The question addressed here is at which share of Ti replaced by C the volume per atom of TiO2 (P6_222) comes to 16.92 Å³, allowing a deviation of 0.90 Å³. Calculations with PBEsol, run in GPAW, are used to answer it. Because runs are possible only at 0, 33.3, 66.7 and 100 %, any setting outside this list lies beyond what the data set can address.

Starting at 0 %, the value obtained is 19.76 Å³. The search began at one end of the settings, where the result turned out too high. Only one direction was left open after that, and the following run, at 33.3 %, gave 15.09 Å³. No setting met the tolerance. 0 % and 33.3 % are neighbouring settings whose results lie on either side of the target of 16.92 Å³, but neither comes close enough. The closer of the two is 33.3 %, with 15.09 Å³, and a straight line between the two results reaches the target at about 20 %.